Which of the crystals that contain rubidium reaches a target mean nearest-neighbour distance

Among 14 crystals that contain rubidium, we look for a mean nearest-neighbour distance of 1.8747 Å within 0.0400 Å, computing each candidate with PBEsol in Quantum ESPRESSO. We start from the mean atomic mass, which is known for all candidates:

| candidate | structure | mean atomic mass (u) |
|---|---|---|
| RbLiBrF | R3m | 47.83 |
| CsRbSnI5Br | Imm2 | 116.83 |
| Rb4RuS4 | P-43m | 63.46 |
| Rb2KTaO8 | I-42m | 43.25 |
| Rb2InCuCl6 | Fm-3m | 56.20 |
| RbNaBr2 | P4/mmm | 67.07 |
| CsRbSnCl6 | F-43m | 61.09 |
| RbReN2F2 | C2/c | 56.28 |
| Cs3Rb3Au2Ge8 | Pmm2 | 101.88 |
| RbAgS | P4/nmm | 75.13 |
| Rb2ZnF4 | I4/mmm | 44.62 |
| CsRbW4O12 | F-43m | 63.65 |
| Rb2KAuO | P4/mmm | 84.60 |
| Cs3RbAs4O8 | Pm | 56.99 |

Earlier results for crystals that contain rubidium show that those with a higher mean atomic mass mostly have a larger mean nearest-neighbour distance. This guides the choice of the next candidate.

For Rb4RuS4, the first candidate, we obtain a mean nearest-neighbour distance of 2.7063 Å. The result lies above the target. We move to a lower mean atomic mass and choose Rb2KTaO8 (43.25 u), which yields 1.8540 Å. This crystal is the one the search looks for, and the search ends after two runs.